### TiVMoN3 (Imm2): locating a target lattice parameter b as a function of pressure

The pressure at which the lattice parameter b of TiVMoN3 (Imm2) reaches 4.2110 Å, within 0.0020 Å, is determined from MACE-MPA-0 calculations performed with MACE 0.3.16. The accessible settings were limited to 0, 3, 6 and 9 GPa, and no intermediate values were considered.

At 3 GPa, a value of 4.1956 Å is obtained. 0 GPa was tried next, because the value so far was too low and pressure usually shortens the lattice parameters. It gave 4.2120 Å. With this value, the target of 4.2110 Å is reached within the tolerance after two runs, and the search was stopped.